The goal is a volume per atom of 17.747 Å³, within 0.300 Å³. We test 13 crystals of the CsCl type one by one, using PBE+rVV10L in VASP 6.6.1. We already know the mean atomic mass of all candidates. The table shows it.

```
candidate  mean atomic mass (u)
ScPt                      120.0
WMo                       139.9
RuSi                       64.6
AuPt                      196.0
LaHg                      169.8
GaNi                       64.2
NbRu                       97.0
NiGe                       65.7
TiRu                       74.5
NbAg                      100.4
NbMo                       94.4
ZrV                        71.1
ZnNi                       62.0
```

For crystals of the CsCl type, mean atomic mass and volume per atom mostly rise together in earlier results. A higher mean atomic mass therefore suggests a larger volume per atom.

1. The first candidate is NiGe. Its volume per atom comes out at 13.005 Å³.
2. Since this is too low, a crystal with a higher mean atomic mass is taken next: ScPt, with a mean atomic mass of 120.0 u, which gives 17.839 Å³.

This crystal matches the target of 17.747 Å³. No further candidates are needed.